This search covers 13 crystals that contain zinc. The goal is a band gap of 4.592 eV, within 0.100 eV. Each candidate is calculated in turn with PBE+D3 in Quantum ESPRESSO. The input structures had been relaxed with PBE. Below is the mean atomic mass of each candidate, known before the search.

| candidate | mean atomic mass (u) |
|---|---|
| NaZnP2HO7 (P-1) | 21.9 |
| ZnO (P4_2/mnm) | 40.7 |
| MgZn2O3 (Imm2) | 33.8 |
| Mg2Zn3CdO6 (Cm) | 37.8 |
| ZnSiN2 (Pna2_1) | 30.4 |
| MgZnO2 (R3m) | 30.4 |
| MgZnO2 (P4/mmm) | 30.4 |
| MgZnO2 (R-3m) | 30.4 |
| ZnAgP2HO7 (P-1) | 29.0 |
| Zn2Al3GaO8 (R-3m) | 29.2 |
| ZnO (wurtzite) | 40.7 |
| ZnO (rock salt) | 40.7 |
| Mg2Zn2CdCuO6 (Cm) | 37.6 |

The choice of candidate relies on earlier results for crystals that contain zinc. In those results, the band gap is mostly smaller where the mean atomic mass is higher. The first crystal tried is ZnSiN2, with a band gap of 3.213 eV. The last result is too low. A lower mean atomic mass should help, so NaZnP2HO7 (21.9 u) is calculated. It gives 4.543 eV. This crystal meets the target. No further candidates were checked.